The aim is a transverse speed of sound of 3.2 km/s, within 0.1 km/s, among 8 crystals that contain molybdenum. Each candidate gets its own PBEsol calculation in the unnamed plane-wave code. Earlier calculations already give the mean nearest-neighbour distance of every candidate, listed below.

```
candidate,structure,mean nearest-neighbour distance (Å)
NbMoN2,P6_3/mmc,2.1871
HfMoSi,P-62m,2.6064
MoSiGe,I4mm,2.6128
WMo2C3,P-6m2,2.1831
AgMo3,Cu3Au type,2.7911
Al2W3Mo3,R32,2.5392
Co2Mo,cubic Laves,2.4430
TiMoN2,Pnnm,2.1304
```

Guiding the choice: in earlier results for crystals that contain molybdenum, those with a larger mean nearest-neighbour distance mostly had a lower transverse speed of sound.

1. Starting with TiMoN2, the result is 5.4 km/s.
2. Too high. Next is AgMo3, which has a larger mean nearest-neighbour distance (2.7911 Å), giving 3.0 km/s.
3. The result lies below the target, so the search moves to a smaller mean nearest-neighbour distance. MoSiGe, at 2.6128 Å, gives 4.7 km/s.

The search ends here with no match after three runs. Going by the results so far and the rule that guided the search, the wanted crystal should have a mean nearest-neighbour distance between 2.6128 Å and 2.7911 Å, but none of the untried candidates falls in that range. The closest result was for AgMo3, at 3.0 km/s.